A series of r2SCAN calculations in the unnamed code was undertaken to establish the biaxial strain in the (0001) plane at which the density of Ba2TaBiO6 (R-3) lies within 0.01 g/cm³ of 7.94 g/cm³. Calculations can be carried out only at the following settings: -1.6, -0.8, 0, +0.8 and +1.6 %.

The initial run was made at 0 % and produced 8.00 g/cm³.

It is established that stretching a crystal usually lowers its density. Given that the value so far is too high, the next setting to examine is +0.8 %, and its result is 7.94 g/cm³. This lies within the tolerance of the target, and the search is concluded after two runs.